Using CP2K at the LDA level, we search for the pressure at which the volume per atom of CuSbF4 (Cmmm) equals 12.679 Å³ within 0.080 Å³. Calculations could be carried out only at 0, 3, 6 and 12 GPa.

A first calculation is made at 3 GPa, giving 13.715 Å³. The current value is too high. As pressure lowers the volume per atom, the appropriate next setting is 6 GPa, for which the calculation returned 13.291 Å³. A linear estimate from the last two runs gives about 10.3 GPa. The nearest setting that can be used is 12 GPa, yielding 12.630 Å³. With this result inside the tolerance, the search is complete after three runs in total.